## Which share of Ba replaced by Sr gives BaS (rock salt) the wanted volume per atom

Finding the share of Ba replaced by Sr at which the volume per atom of BaS (rock salt) is 32.030 Å³, within 0.300 Å³, took several PET-OMAD-S calculations in UPET 0.3.1, which I describe below. Bear in mind that the calculations can be set up at 0, 25, 75 and 100 % and at no other settings.

My starting point was 25 %, and the result there was 30.724 Å³. The value was too low. A single run says nothing about the direction, so the second run went to 100 %, where the result was 26.592 Å³. From a linear estimate based on the last two runs, the target should lie near 1 %, so I went to the nearest available setting, 0 %, and got 31.940 Å³. Since this lies within the tolerance, the search was complete after three runs.